Finding the strain along [001] under uniaxial stress that gives Zn6WTeN8 (Pm) a chosen minimum direct gap

At which strain along [001] under uniaxial stress does the minimum direct gap of Zn6WTeN8 (Pm) come to 1.28 eV? The tolerance is 0.01 eV. To answer this, I ran PBE calculations in GPAW 26.7.0. These calculations start from structures that had already been relaxed with PBEsol. We were limited to runs at -2.4, -1.2, 0, +1.2 and +2.4 %.

A first run is made at 0 %. It gives 1.38 eV. The first result is too high. It is not yet clear which way to go. To find out, a run at -1.2 % follows. It gives 1.42 eV. Following a straight line through the last two points, the target lies near +3.0 %. The next run is therefore at +2.4 %. It gives 1.28 eV. The result matches 1.28 eV within the tolerance. So the search stops after three runs.

All runs are collected in the following table. They appear in the order in which they were done.

| strain (%) | minimum direct gap (eV) |
|---|---|
| 0 | 1.38 |
| -1.2 | 1.42 |
| 2.4 | 1.28 |